Finding a crystal with a chosen Young's modulus among crystals that contain indium

I searched 14 crystals that contain indium for a Young's modulus of 184.41 GPa, allowing 8.00 GPa either way, calculating one candidate at a time with MACE-MPA-0 in MACE 0.3.16.

Here are the candidates with their formation energy, as found in earlier calculations:

| candidate | structure | formation energy (eV/atom) |
|---|---|---|
| ScInN2 | P-3m1 | -0.8217 |
| Al2Ga3InN6 | Cm | -0.7155 |
| AlGa2In3Sb6 | P31m | -0.1327 |
| Zr6InCoSb | P-62m | -0.4259 |
| Al3In2As2P3 | Cm | -0.4216 |
| Zn3AlGa2In3O12 | Cm | -1.9278 |
| GaInCu2O4 | P2/m | -1.3475 |
| InCuO2 | P6_3/mmc | -1.2763 |
| NbInPb2O6 | Amm2 | -1.9025 |
| AlGa2InSb4 | R3m | -0.1411 |
| Mg2Ga3InO8 | R-3m | -2.1991 |
| YSc4InN6 | Pm | -1.5256 |
| InNi2As | Pmn2_1 | -0.2231 |
| AlGaIn2Sb4 | Pmm2 | -0.1362 |

In my earlier results for crystals that contain indium, those with a higher formation energy mostly have a lower Young's modulus. I used this to guide the choice, but only within crystals that contain indium.

The first candidate was AlGa2InSb4. Its Young's modulus came out as 59.06 GPa.

That is too low, so I moved to a crystal with a lower formation energy: InCuO2, at -1.2763 eV/atom. It gave 87.56 GPa.

Since the result was too low, the next candidate needed a lower formation energy. I chose Mg2Ga3InO8, with -2.1991 eV/atom, and got 182.64 GPa.

The value is close enough to 184.41 GPa, so this crystal is the one I wanted, found after three runs.